Target phonon-limited resistivity at 300 K 34.4 μΩ cm, tolerance 1.0 μΩ cm, among 13 crystals that contain rhodium. Calculations one candidate at a time, PBEsol in the unnamed plane-wave code.

Earlier calculations give the following Drude plasma energy for the candidates.

| candidate | structure | Drude plasma energy (eV) |
|---|---|---|
| TiTaAlRh | P4mm | 3.6 |
| CuRh | P-3m1 | 6.2 |
| HfRh3 | Cu3Au type | 6.1 |
| LaRh2B2C | I4/mmm | 4.4 |
| PtRh2 | Immm | 8.9 |
| TaAlCoRh | P4mm | 5.3 |
| Cu2Rh | Immm | 5.6 |
| PdRh2 | Immm | 6.9 |
| CuRh2 | I4/mmm | 6.3 |
| NbPtRh2 | P4/mmm | 4.9 |
| PtRhMo2 | Pmm2 | 5.9 |
| LaRhGe3 | I4mm | 3.9 |
| Al3Rh2Ru | P4/mmm | 4.9 |

Among crystals that contain rhodium, those with a higher Drude plasma energy have mostly had a lower phonon-limited resistivity at 300 K in earlier results. The choice follows this trend. Run 1: TiTaAlRh. Result 41.2 μΩ cm. Since the value is above the target, LaRh2B2C follows, with its higher Drude plasma energy of 4.4 eV. It gives 17.0 μΩ cm. A straight line through the last two results puts the target at a Drude plasma energy of about 3.8 eV. Nearest among those left: LaRhGe3 (3.9 eV), giving 23.8 μΩ cm. No crystal found. The results and the search rule place the Drude plasma energy of the wanted crystal between 3.6 eV and 3.9 eV. None of the remaining untried candidates lies in that interval. Nearest value: 41.2 μΩ cm, for TiTaAlRh.